Among 10 crystals of space group I-4m2, I searched for one with a volume per atom of 25.5 Å³, within 0.7 Å³. The calculations used optB88-vdW in SIESTA, one candidate per run.

For all candidates, the mean atomic mass is known beforehand:

```json
[
  {"candidate": "ZrHfSiGeO8", "mean atomic mass (u)": 41.54},
  {"candidate": "Zn2CdSe2S", "mean atomic mass (u)": 72.20},
  {"candidate": "Mg5TeSe2S2", "mean atomic mass (u)": 47.12},
  {"candidate": "ZrHfO4", "mean atomic mass (u)": 55.62},
  {"candidate": "PbBi2Te4", "mean atomic mass (u)": 162.22},
  {"candidate": "ZnSn", "mean atomic mass (u)": 92.04},
  {"candidate": "Zn5SeS4", "mean atomic mass (u)": 53.41},
  {"candidate": "In2CuAsTe2", "mean atomic mass (u)": 103.88},
  {"candidate": "Cd5TeSe2S2", "mean atomic mass (u)": 91.17},
  {"candidate": "ScGa2N3", "mean atomic mass (u)": 37.74}
]
```

For crystals of space group I-4m2, earlier results link the two properties. Those with a higher mean atomic mass mostly have a larger volume per atom. I picked candidates on that basis.

PbBi2Te4 came first. Its volume per atom is 37.6 Å³.

The value is too high. Next came In2CuAsTe2, with a lower mean atomic mass of 103.88 u. That gives 31.0 Å³.

The last two results, on a straight line, reach the target at a mean atomic mass near 55.26 u. Among the candidates left, ZrHfO4 is nearest with 55.62 u. It comes out at 14.4 Å³.

Joining the last two results with a straight line, the target falls at a mean atomic mass of about 87.89 u. Of the remaining crystals, Cd5TeSe2S2 is closest, at 91.17 u. It gives 29.3 Å³.

From the last two runs, a linear estimate gives a mean atomic mass of roughly 82.10 u. Zn2CdSe2S has 72.20 u, the nearest of those left. The result is 23.7 Å³.

The short answer is that the search found nothing. In total it took five runs. Based on what we computed and on the search rule, the mean atomic mass we need lies between 72.20 u and 91.17 u. I went through the candidates we had not tried yet. None of them has a mean atomic mass in that range. The best we got was 23.7 Å³, for Zn2CdSe2S.